Selection among single layers by work function

One of 10 single layers is to be identified whose work function comes to 5.6 eV, within 0.1 eV. The candidates are calculated in turn with WC in SIESTA. For each candidate, the table below gives the mean nearest-neighbour distance obtained in previous calculations.

<table>
<tr><th>candidate</th><th>mean nearest-neighbour distance (Å)</th></tr>
<tr><td>ZrSnSe4</td><td>2.7082</td></tr>
<tr><td>HfVSe2S2</td><td>2.4646</td></tr>
<tr><td>FeBr2</td><td>2.5894</td></tr>
<tr><td>ZrHfTe2Se2</td><td>2.7338</td></tr>
<tr><td>NbMoS4</td><td>2.4248</td></tr>
<tr><td>TiSnSe4</td><td>2.6052</td></tr>
<tr><td>FeI2</td><td>2.7952</td></tr>
<tr><td>HfSnSe4</td><td>2.6909</td></tr>
<tr><td>ZrSnTe4</td><td>2.9079</td></tr>
<tr><td>GeSnTe4</td><td>2.8687</td></tr>
</table>

Earlier results for single layers show that those with a larger mean nearest-neighbour distance mostly have a smaller work function. This guides the choice of the next candidate.

The first calculation, for ZrSnTe4, yields a work function of 5.3 eV.

Since the value is too low, the search moves to a smaller mean nearest-neighbour distance and takes FeI2 (2.7952 Å), which yields 4.8 eV.

The result for FeI2 moved away from the target, contrary to the rule of thumb, so the mean nearest-neighbour distance alone does not determine the outcome. The search continues. Being below the target, the result points to a crystal with a smaller mean nearest-neighbour distance. For HfVSe2S2, with 2.4646 Å, the calculation gives 5.6 eV.

This crystal is therefore the one sought, and the search ends.